Among 10 crystals of space group I-4m2 that contain selenium, the workflow searches for one with a longitudinal speed of sound of 5.10 km/s within 0.06 km/s. The longitudinal speed of sound is obtained from SevenNet-0 calculations in SevenNet, one candidate at a time. The mean atomic mass of each candidate is already known and is listed below.

| candidate | mean atomic mass (u) |
|---|---|
| Ga2CuPSe2 | 65 |
| Cd5TeSe2S2 | 91 |
| In2CuPSe2 | 80 |
| Cd3Se2S | 88 |
| Mg3Se2S | 44 |
| Al2CuPSe2 | 51 |
| Zn3Te2Se | 88 |
| Mg3Te2Se | 68 |
| Zn3Se2S | 64 |
| Hg3Se2S | 132 |

The choice of candidates is guided by earlier results for crystals of space group I-4m2 that contain selenium: there, a higher mean atomic mass mostly comes with a lower longitudinal speed of sound. The first candidate is Cd5TeSe2S2, with a calculated longitudinal speed of sound of 3.43 km/s. The result is below the target. The search therefore moves to a crystal with a lower mean atomic mass, Mg3Se2S (44 u), which gives 5.05 km/s. With this result inside the tolerance, the crystal is identified, and the workflow stops after two runs.